### The band gap of SiO2 (rutile) as a function of biaxial strain in the (001) plane

For SiO2 (rutile), we seek the biaxial strain in the (001) plane at which the band gap comes to 4.838 eV within 0.030 eV, using RPBE calculations in ABINIT. Calculations are available only at -1.5, 0, +1.5 and +3 %, so the answer must be chosen from these settings.

At 0 %, the starting point, the result is 5.034 eV. The result lies above the target, but one run cannot tell which way the setting should move. A run at +3 % gives 4.673 eV. A linear estimate places the target at about +1.6 %. At +1.5 %, the nearest available setting, the result is 4.834 eV. The target of 4.838 eV is thereby reached within the tolerance, after three runs in total.